A crystal with a net spin moment per atom of 0.9 μB, within 0.1 μB, was searched for among 10 crystals of space group Amm2. To this end, the net spin moment per atom was computed with GPAW, using PBEsol, for one candidate at a time. Values of the density of states near the Fermi level are available from earlier calculations for all candidates and are collected in the following table.

| candidate | DOS within 0.2 eV of the Fermi level (states/eV per atom) |
|---|---|
| Y2Mn2AlSb | 1.3 |
| Fe2Co2NiPt | 0.9 |
| RuPbSO3 | 0.7 |
| MnWB2 | 0.4 |
| Zr2VRu3Si3 | 0.6 |
| TiAl3CoW | 0.7 |
| Ti3Mn3InAs | 0.8 |
| VPb2SbO6 | 0.3 |
| ZrCo2SnH6 | 0.5 |
| Co3NiSn2 | 1.2 |

Candidates were selected with the help of earlier results for crystals of space group Amm2, which show that a higher density of states near the Fermi level mostly coincides with a larger net spin moment per atom.

1. The calculation for VPb2SbO6, chosen as the first candidate, yielded 0.1 μB.
2. The result lay below the target. Accordingly, a candidate with a higher density of states near the Fermi level was selected, namely Ti3Mn3InAs (0.8 states/eV per atom), which gave 0.6 μB.
3. A straight line through the last two results put the target at a density of states near the Fermi level of about 1.1 states/eV per atom. Of the candidates left, Co3NiSn2 came nearest, at 1.2 states/eV per atom, and gave 0.4 μB.
4. With Co3NiSn2, the result departed from the target despite the rule of thumb, so the density of states near the Fermi level is evidently not decisive on its own. The search was then continued. Since the value fell short of the target, Y2Mn2AlSb, with a higher density of states near the Fermi level of 1.3 states/eV per atom, was calculated next, yielding 0.9 μB.

Since this result lies within the tolerance, the search was concluded with this crystal.